## Strain along [110] under uniaxial stress needed to reach a target volume per atom in SrCuSeF (P4/nmm)

The task is to find the strain along [110] under uniaxial stress at which SrCuSeF (P4/nmm) has a volume per atom of 18.37 Å³, to within 0.01 Å³. The calculations use HISS in the unnamed code. The data set covers the settings -2, -1, 0, +1 and +2 % and no others.

The first run, at 0 %, gives 18.31 Å³.

The value so far is too low. Since stretching a crystal usually gives it more volume, the next setting to try is +1 %, which gives 18.37 Å³.

The value is within the tolerance, which completes the search after two runs.